# Search among crystals of space group Cm that contain oxygen for a crystal with a specified density of states near the Fermi level

Among 8 crystals of space group Cm that contain oxygen, the aim was to find one with a density of states near the Fermi level of 0.474 states/eV per atom within 0.004 states/eV per atom. The density of states near the Fermi level was calculated for one candidate at a time with r2SCAN+rVV10 in VASP. Prior to these calculations, the structures were relaxed with rev-vdW-DF2.

The mean atomic mass was already known for every candidate and is listed below.

```
candidate  mean atomic mass (u)
Mg2CuGeO4                 31.10
Cu2GeSnO4                 47.80
Cu3GeO4                   40.91
Ni3GeO4                   39.09
CdPtGe2O4                 64.59
HfCu2SnO4                 61.04
Te3CO                     82.16
SiTe3O                    85.38
```

Among crystals of space group Cm that contain oxygen, earlier results showed that the density of states near the Fermi level was mostly lower where the mean atomic mass was higher, and candidates were chosen accordingly. A first calculation for SiTe3O yielded a density of states near the Fermi level of 0.284 states/eV per atom. As the last result was too low, the search moved to a lower mean atomic mass and took Cu3GeO4 (40.91 u), giving 0.477 states/eV per atom. This value agreed with the target of 0.474 states/eV per atom within the tolerance, and the crystal was taken as the one sought.